# Finding the biaxial strain in the (0001) plane that gives Ga2O3 (R-3c) the wanted band gap

Here we search for the biaxial strain in the (0001) plane at which the band gap of Ga2O3 (R-3c) equals 4.67 eV to within 0.03 eV, using HSE06@PBE in GPAW 26.7.0. The crystal structures used here had been relaxed beforehand with PBEsol. The workflow supports runs at -1.6, -0.8, 0, +0.8 and +1.6 % and at no other settings.

To begin with, we calculate at 0 % and get 4.40 eV. The value is too low. With a single run we cannot yet tell the direction, so the next run is at +0.8 %, which gives 4.25 eV. Following a straight line through the last two runs, the target falls at about -1.44 %. So the next run is at -1.6 %, the nearest available setting, giving 4.65 eV. That is inside the tolerance for a target of 4.67 eV, so we stop after three runs.